## A screen of crystals that contain gallium by band gap

Among 10 crystals that contain gallium, we look for one with a band gap of 1.051 eV, within 0.060 eV, calculating each candidate separately with optB88-vdW in Quantum ESPRESSO 7.5. The structures used here come from an earlier relaxation with r2SCAN.

For every candidate, the mean atomic mass is known in advance and given below.

| candidate | structure | mean atomic mass (u) |
|---|---|---|
| AlGa3TlP5 | R3m | 59.54 |
| GaAg2BSe2S2 | C2 | 64.79 |
| AlGa2InSb4 | P-42m | 96.04 |
| Ga2O3 | Pbcn | 37.49 |
| Al4GaAsP4 | R3m | 37.65 |
| GaIn2BSb4 | Pm | 99.65 |
| Ga3InSb4 | P-43m | 101.38 |
| GaAg2BS4 | I-4 | 53.06 |
| GaInSb2 | P3m1 | 107.02 |
| Al2GaInSb4 | P-42m | 90.69 |

Earlier results indicate that, for crystals that contain gallium, the band gap is mostly smaller where the mean atomic mass is higher. The choice of candidates follows this pattern.

Calculating GaIn2BSb4 first gives a band gap of 0.000 eV.

To bring the value up, the search moves to a lower mean atomic mass. With 64.79 u, GaAg2BSe2S2 is chosen, and it gives 1.141 eV.

This is too high, so a crystal with a higher mean atomic mass is tried next: Al2GaInSb4, whose mean atomic mass is 90.69 u. It gives 0.269 eV.

No match was found. The expected mean atomic mass lies between 64.79 u and 90.69 u, based on the results collected and on the rule that steered the search. None of the candidates not yet tried falls inside this interval. The one that came closest was GaAg2BSe2S2, with 1.141 eV.